This experiment determines, with PET-MAD-S 1.6 in UPET, the biaxial strain in the (001) plane at which SiSn (Pmma) has a volume per atom within 0.04 Å³ of 26.81 Å³. The available settings are limited to -1.5, -0.75, 0, +0.75 and +1.5 %, and each run uses one of these.

First setting: +0.75 %. Result: 27.24 Å³. At this stage the result is too high, and stretching a crystal usually gives it more volume. Setting -0.75 % is therefore run next. It gives 26.80 Å³. The result agrees with the target of 26.81 Å³ to within the tolerance, so the search is complete after two runs. Interpolation between runs: exactly 26.81 Å³ at about -0.716 %.